## Finding the biaxial strain in the (001) plane that gives KTaO3 (cubic perovskite) a wanted birefringence

The question is which biaxial strain in the (001) plane gives KTaO3 (cubic perovskite) a birefringence of 0.001, allowing a deviation of 0.001. I answer it with Quantum ESPRESSO 7.5, at the PBEsol level. Calculations can be done at -1.6, -0.8, 0, +0.8 and +1.6 % and at no other settings.

At -0.8 % the result is 0.006.

That is too high, and one run does not show which way to go, so I make a second run at -1.6 %. It gives 0.013.

On a straight line through the last two runs the target lies at about -0.23 %, so I go to 0 %, the nearest setting on offer. It gives 0.000.

The result falls inside the tolerance, and I stop the search at this point.